Which of 16 films with (100) faces that contain oxygen has a work function of 5.8 eV, within 0.1 eV? The work function is calculated for one candidate at a time with PBEsol in the unnamed code.

The mean nearest-neighbour distance of each candidate is known from earlier calculations. The table lists it.

<table>
<tr><th>candidate</th><th>crystal structure</th><th>film</th><th>mean nearest-neighbour distance (Å)</th></tr>
<tr><td>NiAsO4(100)</td><td>I4_1md</td><td>9.3 Å</td><td>1.82</td></tr>
<tr><td>Li2VO2F(100)</td><td>–</td><td>9 Å, V at the surface</td><td>1.91</td></tr>
<tr><td>Ba2IrO4(100)</td><td>I4/mmm</td><td>8.0 Å</td><td>2.18</td></tr>
<tr><td>BaSrCa2Sb2O(100)</td><td>I4mm</td><td>12.0 Å</td><td>2.74</td></tr>
<tr><td>SiGeO4(100)</td><td>C2/m</td><td>4.4 Å</td><td>1.75</td></tr>
<tr><td>Nb3W3Se2O10(100)</td><td>–</td><td>10 Å, Se at the surface</td><td>2.05</td></tr>
<tr><td>WSiO4(100)</td><td>Cmmm</td><td>12.7 Å</td><td>1.82</td></tr>
<tr><td>Nd2CuO4(100)</td><td>I4/mmm</td><td>3.9 Å</td><td>2.08</td></tr>
<tr><td>Ba2Cu3O5(100)</td><td>Cmmm</td><td>7.9 Å</td><td>1.99</td></tr>
<tr><td>Co3Pd2PtO6(100)</td><td>C2/m</td><td>4.9 Å</td><td>1.89</td></tr>
<tr><td>Li10V3Cr2Al5O20(100)</td><td>–</td><td>10 Å, Cr at the surface</td><td>1.85</td></tr>
<tr><td>VO2(100)</td><td>–</td><td>11 Å, O at the surface</td><td>1.84</td></tr>
<tr><td>Sr2Fe2Se2OF2(100)</td><td>I4/mmm</td><td>8.0 Å</td><td>2.29</td></tr>
<tr><td>Li4VMnO4F2(100)</td><td>–</td><td>9 Å, Mn at the surface</td><td>1.91</td></tr>
<tr><td>TaMoO4(100)</td><td>Cmmm</td><td>3.5 Å</td><td>1.95</td></tr>
<tr><td>Sr2Cu3O5(100)</td><td>Cmmm</td><td>7.8 Å</td><td>1.98</td></tr>
</table>

For films with (100) faces that contain oxygen, earlier results link mean nearest-neighbour distance and work function. A larger mean nearest-neighbour distance usually comes with a smaller work function. The next candidate is chosen on this basis. The first calculation, for Sr2Fe2Se2OF2(100), gives 3.5 eV. Since this falls short of the target, the search moves to a smaller mean nearest-neighbour distance. VO2(100) has 1.84 Å and gives 5.7 eV. This crystal meets the target of 5.8 eV. The search stops here.